Using LDA in Quantum ESPRESSO 7.5, the maximum zone-centre phonon frequency without LO shift is calculated for one candidate after another, in order to find which of 10 crystals that contain yttrium reaches 214.19 cm⁻¹ within 20.00 cm⁻¹. The table below lists the volume per atom of each candidate, as obtained in earlier calculations.

| candidate | volume per atom (Å³) |
|---|---|
| YInAu2 (Heusler) | 19.74 |
| YClO (P4/nmm) | 15.81 |
| LaY (WC type) | 31.42 |
| LaYSc2O6 (Cm) | 12.65 |
| YSe (rock salt) | 22.46 |
| YInN2 (P3m1) | 16.01 |
| YSc2AlN4 (R3m) | 10.95 |
| Cs2NaYF6 (Fm-3m) | 16.90 |
| YAg2 (cubic Laves) | 19.79 |
| Y2ScAlN4 (Cmmm) | 12.13 |

The choice is guided by earlier results for crystals that contain yttrium: where the volume per atom is larger, the maximum zone-centre phonon frequency without LO shift mostly takes a smaller value. The first crystal calculated is YInN2, with a result of 535.88 cm⁻¹. To lower the result, the search moves to a larger volume per atom: YSe, with 22.46 Å³, gives 220.04 cm⁻¹. The result matches the target of 214.19 cm⁻¹ within the tolerance, so this crystal is the one looked for, found after two runs.